Adjusting the biaxial strain in the (100) plane to reach a set mean nearest-neighbour distance in SnO2 (rutile)

We sought the biaxial strain in the (100) plane at which the mean nearest-neighbour distance of SnO2 (rutile) reaches 2.035 Å to within 0.001 Å, using r2SCAN calculations in the unnamed plane-wave code. Runs are available at -3.6, -2.4, -1.2 and 0 % and at no other settings.

An initial calculation at -2.4 % returned 2.044 Å. The next setting, -3.6 %, was selected on physical grounds: the value so far was too high, and stretching a crystal usually moves its atoms apart. This run gave 2.035 Å. The result is within the tolerance, and no further runs were needed. In total the search took two runs.